Which of 9 sheets that contain bromine has an ionisation energy of 7.23 eV, within 0.05 eV? We calculate the ionisation energy for one candidate at a time with PBEsol in SIESTA. The table below lists the mean nearest-neighbour distance of each candidate from earlier calculations.

| candidate | mean nearest-neighbour distance (Å) |
|---|---|
| BiBr3 | 2.8887 |
| ZrBrN | 2.3414 |
| SnBrN | 2.3569 |
| TiBrN | 2.1976 |
| Mg4IBr7 | 2.7089 |
| As4Se4I2BrCl | 2.5951 |
| Cd2Br3Cl | 2.7237 |
| HfBrN | 2.3193 |
| Mg4I5Br3 | 2.7975 |

For sheets that contain bromine, earlier results link a larger mean nearest-neighbour distance to a higher ionisation energy in most cases. The choice of candidates follows this rule. First we calculate HfBrN: the ionisation energy is 6.07 eV. This is too low, so the next candidate has a larger mean nearest-neighbour distance: Mg4I5Br3, with 2.7975 Å. It gives 6.42 eV. The value is too low. BiBr3, with a larger mean nearest-neighbour distance of 2.8887 Å, comes next and gives 7.23 eV. With this result the target of 7.23 eV is met, and the search among the crystals is complete.